Picking a crystal by its formation energy among crystals that contain gallium

Out of 11 crystals that contain gallium, we want the one with a formation energy of -1.06 eV/atom, within 0.08 eV/atom. Candidates are calculated in turn with revPBE, using SIESTA 5.4.2.

We already have the volume per atom for all candidates from earlier calculations. Here they are.

| candidate | structure | volume per atom (Å³) |
|---|---|---|
| Al2GaInO6 | Pm | 11.4 |
| ScGaN2 | P3m1 | 13.5 |
| AlGa3O6 | R3 | 10.0 |
| LuGa3O6 | R3 | 11.3 |
| CaGa2 | P6/mmm | 24.2 |
| AlGaO3 | R32 | 9.6 |
| GaInSe3 | R3c | 25.7 |
| ScTa2GaO8 | Cm | 13.4 |
| Al3Ga2As3P2 | R3m | 23.2 |
| Ga2InAsP2 | Imm2 | 24.5 |
| GaAlSb2 | P3m1 | 31.1 |

Earlier results for crystals that contain gallium show that those with a larger volume per atom mostly have a higher formation energy. We use this to choose the next candidate.

The first candidate is Al2GaInO6, and its formation energy comes out as -2.08 eV/atom.

Since that is too low, we choose Al3Ga2As3P2, with a larger volume per atom of 23.2 Å³, and obtain -0.48 eV/atom.

Too high, which points to a smaller volume per atom. ScGaN2, at 13.5 Å³, gives -1.10 eV/atom.

ScGaN2 meets the target with -1.10 eV/atom, after three runs.